We look among 13 indium-doped crystals for a substitution energy of 0.85 eV within 0.10 eV, calculating one candidate after another with r2SCAN in the unnamed plane-wave code.

Known distances to the site's neighbours of the candidates, from earlier calculations:

```
candidate    crystal structure                      defect  mean distance to neighbours (Å)
Ti2Ta2Si3Ge                 Pm  In-doped, cell of 32 atoms                            2.808
Y3Ti3Al2C2                P4mm  In-doped, cell of 30 atoms                            3.190
Hf2Ge                   I4/mcm  In-doped, cell of 24 atoms                            2.857
MnAl12                    Im-3  In-doped, cell of 26 atoms                            2.852
Zn2CdTe3                  P3m1  In-doped, cell of 24 atoms                            2.926
Cu2O                     Pn-3m  In-doped, cell of 48 atoms                            2.344
ZnGeO3                    Pnma  In-doped, cell of 40 atoms                            2.105
MgZn2S3                    R3m  In-doped, cell of 48 atoms                            2.617
Mg5Zn2O7                  C2/m  In-doped, cell of 42 atoms                            2.212
CaCu2O3                   Pmmn  In-doped, cell of 48 atoms                            2.215
Zn3Cd2Se4S                 R3m  In-doped, cell of 40 atoms                            2.610
TiRuO4                    Cmmm  In-doped, cell of 24 atoms                            2.126
ZrHfTi2Si4                 P-1  In-doped, cell of 32 atoms                            2.774
```

The choice is guided by earlier results for indium-doped crystals: a larger distance to the site's neighbours mostly means a lower substitution energy. The first run, for In-doped MnAl12, gives 0.73 eV. The result is too low. In-doped Ti2Ta2Si3Ge, with the smaller distance to the site's neighbours of 2.808 Å, follows and gives 0.85 eV. This crystal is therefore the answer, found after two runs.